The goal is to find the share of Si replaced by Hf at which the formation energy for Si3GeO8 (C2/m) comes to −2.972 eV/atom, within 0.050 eV/atom. I ran PBEsol calculations in VASP at several settings. We can only run at 0, 33.3, 66.7 and 100 %, which means the closest match among those is the best we can report.

First run: 33.3 %, giving −2.668 eV/atom. The value is above the target, but a single run doesn't show the direction. A second run at 0 % gives −2.550 eV/atom. Wrong direction. Going to the other side, at 66.7 %, gives −2.870 eV/atom. Drawing a straight line through the last two results puts the target at roughly 88 %. The closest available setting, 100 %, gives −3.123 eV/atom. So the search ends without a match. The results for 66.7 % and 100 % bracket −2.972 eV/atom, but both are outside the tolerance. The nearest is 66.7 % at −2.870 eV/atom, and a linear interpolation suggests the target would be reached at about 80 %.